The task is to find the pressure at which Al3O4 (Imma) has a volume per atom of 9.37 Å³, within 0.01 Å³. I use r2SCAN calculations in the unnamed code for it. I can run the calculations at 0, 1.5, 3 and 6 GPa and at no other settings.

The first run, at 6 GPa, gives 9.23 Å³. So far the value comes out too low. I choose 1.5 GPa next because pressure lowers the volume per atom, and it gives 9.44 Å³.

Going by a straight line through the last two points, the target lies at about 3.0 GPa. So I take 3 GPa, the nearest setting, which gives 9.37 Å³. That result is close enough to 9.37 Å³, and the search ends after three runs.